We seek the pressure at which VWN2 (Pmm2) has a mean nearest-neighbour distance of 2.0963 Å, to within 0.0009 Å, and we use PBEsol in VASP to find it. The calculations cover only the settings 0, 2.5, 5 and 10 GPa.

A first calculation at 0 GPa returns 2.1063 Å. So far the value is too high. Given that pressure usually brings the atoms closer together, the search turns to 2.5 GPa, where the calculation yields 2.1015 Å. A straight line through the two latest runs meets the target near 5.2 GPa. The closest setting on offer is 5 GPa. It returns 2.0968 Å. The result is close enough to the target of 2.0963 Å, so no further run is needed.